The aim is to find the shear strain between [001] and [010] that brings the mean nearest-neighbour distance of Si9Ge5 (Cm) to 2.3617 Å, to within 0.0005 Å. Calculations use PET-MAD-S 1.6 in UPET 0.3.1. Runs can only be done at 0, +1.2, +2.4 and +3.6 %.

We start at 0 % and obtain 2.3728 Å. Because the first run already sat at one end of the range and came out too high, the search can only move to one side. With +1.2 %, the result is 2.3699 Å.

From a straight line through the two latest results, the target should lie near +4.6 %. The closest setting, +3.6 %, gives 2.3618 Å. The target of 2.3617 Å is thus met within the tolerance after three runs.